The task is to find the biaxial strain in the (001) plane at which WB (I4_1/amd) has a volume per atom of 10.288 Å³, to within 0.008 Å³. The calculations use MACE-MPA-0 in MACE 0.3.16. Only the settings -3, -2, -1 and 0 % are available for runs.

A first run at 0 % returns 10.467 Å³. So far the result is too high. We know that stretching a crystal usually gives it more volume. This points to -2 % as the next setting, which gives 10.306 Å³. The step helped but was too small. At -3 % the result is 10.268 Å³. No available setting meets the target of 10.288 Å³. It lies between the results for the neighbouring settings -3 % and -2 %, but both miss the tolerance. The best of the two is -2 %, which gives 10.306 Å³. Linear interpolation places the target near -2.5 %.